Tuning the band gap of AlGa2N3 (Cm) through the biaxial strain in the (001) plane

Question: at which biaxial strain in the (001) plane does the band gap of AlGa2N3 (Cm) reach 4.01 eV, within 0.02 eV? Calculations with HSE06@PBE in GPAW 26.7.0 answer it. Structures come from an earlier relaxation with PBEsol. Runs are possible only at -1.5, -0.75, 0, +0.75 and +1.5 %.

The search starts at 0 %, which gives 3.90 eV.

The result is too low. To find the direction, a second run is made at −1.5 %, which gives 4.01 eV.

With 4.01 eV at −1.5 %, the target is reached after two runs.